Search over share of Ag replaced by Cu for a target volume per atom of AgBr (zinc blende)

The target is a volume per atom of 27.87 Å³ for AgBr (zinc blende), with a tolerance of 0.40 Å³. The setting varied is share of Ag replaced by Cu, and each point is calculated with AM05 in SIESTA. No settings other than 0, 25, 50, 75 and 100 % can be run.

The first run, at 75 %, gives 24.37 Å³. This is too low, and one run does not show which way to go. A second run at 100 % gives 22.65 Å³. The last two runs, joined by a straight line, point to about 24 %. At 25 %, the nearest setting available, the result is 28.12 Å³. With the result this close to 27.87 Å³, within the tolerance, no further runs are needed. The search took three runs.